Selection of crystals that contain zinc by minimum direct gap

The search seeks, among 11 crystals that contain zinc, one with a minimum direct gap of 1.39 eV to within 0.10 eV, calculating each candidate in turn with PW91 in GPAW 26.7.0. Structures had previously been relaxed with PBEsol.

Known values of mean atomic mass for the candidates are as follows.

| candidate | mean atomic mass (u) |
|---|---|
| ZnCd3HgS5 (Cm) | 76 |
| Mg3Zn5SeS7 (P3m1) | 44 |
| MgZnCd2O4 (Amm2) | 47 |
| MgZnGeSnO6 (R3) | 38 |
| ZnCd3HgTe5 (Cm) | 124 |
| Zn3AgSbO6 (R-3c) | 47 |
| Zn2Be2Te3S (Cm) | 70 |
| ZnP2 (P4_12_12) | 42 |
| ZnCd3HgSe5 (Cm) | 100 |
| CsZnCl3 (R-3m) | 61 |
| MgZnO2 (R-3m) | 30 |

The choice is guided by earlier results for crystals that contain zinc, in which the minimum direct gap is mostly smaller where the mean atomic mass is higher. Calculation begins with ZnCd3HgTe5, whose minimum direct gap is 0.45 eV. Too low, so the search turns to a lower mean atomic mass, choosing ZnCd3HgSe5 (100 u), which gives 0.29 eV. The value for ZnCd3HgSe5 runs against the expected trend, and mean atomic mass alone does not determine the outcome. To raise the result, Zn2Be2Te3S, with a lower mean atomic mass of 70 u, is calculated next: 1.33 eV. The search ends here, as this crystal fulfils the requirement.